We look for a crystal among 14 crystals of the Cu3Au type with a Sommerfeld coefficient of 1.3 mJ/(K²·mol of atoms). A deviation of up to 0.3 mJ/(K²·mol of atoms) is accepted. Each candidate is calculated separately with w2dynamics 1.1.5 on the bands of Quantum ESPRESSO 7.5 at the PBEsol+DMFT level. We did not relax the structures again here. They had already been relaxed with r2SCAN. The DMFT results are for the paramagnetic state at 600 K. Earlier calculations give the quasiparticle mass enhancement of each candidate. The table below lists them.

| candidate | mass enhancement |
|---|---|
| PtRh3 | 1.2 |
| Rh3Sb | 1.2 |
| AlNi3 | 1.7 |
| Pd3Ru | 1.7 |
| CoNi3 | 3.2 |
| Pd3Sn | 1.0 |
| TiNi3 | 1.2 |
| Ni3Ru | 1.6 |
| Pt3Ru | 1.1 |
| TaRu3 | 1.2 |
| AuRh3 | 1.3 |
| Ti3Ga | 1.3 |
| Ti3In | 1.3 |
| VIr3 | 1.1 |

The choice is guided by earlier results for crystals of the Cu3Au type. They show that a larger quasiparticle mass enhancement mostly comes with a larger Sommerfeld coefficient.

The search begins with Pd3Sn, which gives 0.4 mJ/(K²·mol of atoms).

The value falls short. VIr3 has a larger quasiparticle mass enhancement, namely 1.1. We calculate it and get 1.4 mJ/(K²·mol of atoms).

The result is close enough to the target. So this crystal is the one we wanted.